# A target electron affinity among films that contain sulfur

Using PySCF 2.15.1 with LDA, we calculate the electron affinity of 12 films that contain sulfur one at a time until one comes within 0.070 eV of 3.073 eV. We used crystal structures relaxed earlier with r2SCAN. The table below summarizes what earlier calculations give for the band gap of each candidate.

```
candidate         crystal structure    film  band gap (eV)
Cd2SeS(100)                  P4/nmm   8.0 Å          0.625
K4HfCS6(010)                   Imm2  11.3 Å          1.877
In4CdSb4S(11-20)                R3m   4.5 Å          1.191
Pb7SeS6(110)                   C2/m   8.3 Å          1.072
Pb2SeS(100)                  P4/nmm   4.2 Å          1.452
HfSnS4(110)                    Imma  10.3 Å          0.971
Pb3Se2S(001)                   Immm  12.8 Å          0.831
Ag2S(100)                  P4_32_12   8.9 Å          0.836
Cd3SeS2(110)                 Cmc2_1  12.6 Å          1.349
KInS2(11-20)                   R-3m   7.8 Å          2.207
Pb5SeS4(100)                   C2/m  18.5 Å          0.536
KBiS2(11-20)                   R-3m   6.1 Å          0.736
```

Among films that contain sulfur, earlier results indicate that the band gap and the electron affinity tend to move in opposite directions. This is used to guide the choice. First up is Pb3Se2S(001), which gives 4.093 eV. Too high, so a larger band gap is called for. The next choice is Pb2SeS(100), at 1.452 eV, and it yields 3.599 eV. A linear estimate through the two most recent results gives a band gap of about 2.113 eV. Of the candidates still available, KInS2(11-20) lies nearest at 2.207 eV, and its result is 3.067 eV. That makes it the crystal the search was after, and it ends after three runs.